Which of 10 films with (11-20) faces has an electron affinity of 4.9 eV, within 0.1 eV? We answer this one candidate at a time. Each calculation uses PBEsol+D3(BJ) in GPAW. The structures used here come from a relaxation with r2SCAN.

Earlier calculations give the band gap of each candidate. The table lists these values.

\begin{tabular}{lrrr}
\hline
candidate & crystal structure & film & band gap (eV) \\
\hline
InP(11-20) & wurtzite & 8.4 Å & 1.5 \\
MgHg2S3(11-20) & P3m1 & 4.1 Å & 1.9 \\
Ga2AsP(11-20) & R3m & 5.9 Å & 0.3 \\
Cs2O(11-20) & R-3m & 18.6 Å & 0.8 \\
Zn3SeS2(11-20) & P3m1 & 5.8 Å & 2.3 \\
ZnHgTeSe(11-20) & P3m1 & 10.8 Å & 0.8 \\
MgBeSe2(11-20) & P3m1 & 11.6 Å & 2.9 \\
InAs(11-20) & wurtzite & 10.7 Å & 0.8 \\
GePb2C(11-20) & R3m & 4.0 Å & 0.5 \\
Ge3Sn(11-20) & P3m1 & 8.3 Å, H-capped & 1.1 \\
\hline
\end{tabular}

The choice rests on earlier results for films with (11-20) faces. There, a larger band gap mostly comes with a smaller electron affinity.

The first calculation is for Ge3Sn(11-20). It yields 3.5 eV. The result lies below the target. So we move to a smaller band gap. Ga2AsP(11-20), with 0.3 eV, gives 4.9 eV. This crystal is the one we were looking for. The search ends.